### Finding the biaxial strain in the (10-10) plane that gives SiSn7 (P3m1) a target mean nearest-neighbour distance

We want to find the biaxial strain in the (10-10) plane at which SiSn7 (P3m1) has a mean nearest-neighbour distance of 2.725 Å, to within 0.001 Å, using r2SCAN+D3(BJ)-ATM in the unnamed code. The calculations can only be carried out at -0.75, 0, +0.75 and +1.5 %, so the answer has to come from among these settings.

The search begins at 0 %, where the value is 2.736 Å. Our current value is too high. Physics points the way here: stretching a crystal usually moves its atoms apart. Following that, we moved to -0.75 % and obtained 2.726 Å. That is close enough to the target of 2.725 Å, and no further runs are needed.